For Rh (fcc), I searched for the biaxial strain in the (001) plane that gives a volume per atom of 13.60 Å³ within 0.02 Å³, using calculations with MEAM in LAMMPS. I could only run the calculations at -1.6, -0.8, 0, +0.8 and +1.6 %.

At 0 %, where I began, the value came out as 13.72 Å³.
The value so far was too high. Since stretching a crystal usually gives it more volume, I moved to -1.6 %, which gave 13.48 Å³.
From a linear estimate based on the last two runs, the target should be at about -0.80 %. I ran the closest available setting, -0.8 %, and got 13.60 Å³.
That is close enough to the target of 13.60 Å³, and the search ended after three runs.